### Tuning the volume per atom of Hf2Ti2NbN5 (Imm2) by share of N replaced by C

The question is: what share of N replaced by C brings the volume per atom of Hf2Ti2NbN5 (Imm2) to 10.64 Å³, to within 0.03 Å³? The calculations use r2SCAN in VASP 6.6.1. Runs can be done at 0, 40, 60, 80 and 100 %, and at no other setting.

The first setting tried is 100 %, which gives 11.34 Å³. The result of the first run, made at the edge of the range of settings, was above the target. This leaves settings on one side only. Of these, 60 % is run next, with the result 11.04 Å³. The linear estimate from the last two runs is about 7 %. At 0 %, the nearest available setting, the result is 10.64 Å³. The result meets the target of 10.64 Å³ within the tolerance. The search stops here.